A search through crystals that contain tellurium for a given maximum zone-centre phonon frequency without LO shift

Among 8 crystals that contain tellurium, the search looks for one whose maximum zone-centre phonon frequency without LO shift comes to 198.4 cm⁻¹, give or take 10.0 cm⁻¹, calculating candidates one by one with SevenNet-l3i5+D3(BJ) in SevenNet. For every candidate, the mean atomic mass is known in advance and given in the following table.

| candidate | structure | mean atomic mass (u) |
|---|---|---|
| In8Te3Se3S2 | Pm | 100.15 |
| Zn3CdHg2Te6 | Cm | 122.94 |
| KPTeH2O3 | Cm | 30.96 |
| GaInTe2 | P6_3mc | 109.94 |
| BiSbTe2Se | R3m | 132.98 |
| InBiTeSe2 | R3m | 121.87 |
| Y2TeO2 | I4/mmm | 67.48 |
| Bi2Sb2Te3Se3 | Cm | 128.12 |

The choice is guided by a trend seen in earlier results for crystals that contain tellurium: those with a higher mean atomic mass mostly have a lower maximum zone-centre phonon frequency without LO shift. The first candidate is Y2TeO2, and its maximum zone-centre phonon frequency without LO shift comes out at 492.8 cm⁻¹. That is too high, so the next candidate should have a higher mean atomic mass: In8Te3Se3S2, with 100.15 u. It gives 257.6 cm⁻¹. Drawing a straight line through the two latest results suggests a mean atomic mass of roughly 108.37 u. The nearest remaining candidate is GaInTe2, at 109.94 u, which yields 229.4 cm⁻¹. A linear estimate places the target at a mean atomic mass of around 120.70 u, so the next candidate is InBiTeSe2, whose mean atomic mass is 121.87 u. It gives 170.0 cm⁻¹. The search closes here with nothing found. The results so far, read together with the rule that guided each choice, place the wanted mean atomic mass between 109.94 u and 121.87 u. No candidate left to try lies in that range, and the closest any result came was InBiTeSe2's 170.0 cm⁻¹.